Problem: at which biaxial strain in the (001) plane does the in-plane stress of ZrHfTi2Se8 (Pmm2) reach −4.437 GPa, within 0.400 GPa? Calculations with PBEsol in the unnamed plane-wave code answer this. At settings other than -2, -1, +1 and +2 %, no runs are possible.

To begin, +1 % is tried, giving 1.890 GPa. Here the value is too high. It is known that more stretching needs more tensile stress, so −1 % is chosen next. The run gives −2.135 GPa. By a linear estimate from the last two runs, the target lies near −2.1 %. The closest setting available, −2 %, gives −4.536 GPa. Since this lies within the tolerance of the target value, no further runs are needed.

All runs described above are listed below in the order in which they were made.

```
strain (%)  in-plane stress (GPa)
1                           1.890
−1                         −2.135
−2                         −4.536
```